## Finding the biaxial strain in the (0001) plane that gives MgSiN2 (R3m) the wanted volume per atom

Question: at which biaxial strain in the (0001) plane does MgSiN2 (R3m) reach a volume per atom of 10.25 Å³, to within 0.05 Å³? The answer comes from PET-OMat-S+D3(BJ) calculations run in UPET. Keep in mind that results exist only at -3, -1.5, 0, +1.5 and +3 %.

The search begins at 0 %, with a result of 10.78 Å³. So far the result is too high. We know that stretching a crystal usually gives it more volume, so the search moves to -3 %. That run gives 10.24 Å³. That is within the tolerance, so the search stops here. By interpolation between runs, the setting for exactly 10.25 Å³ is about -2.94 %.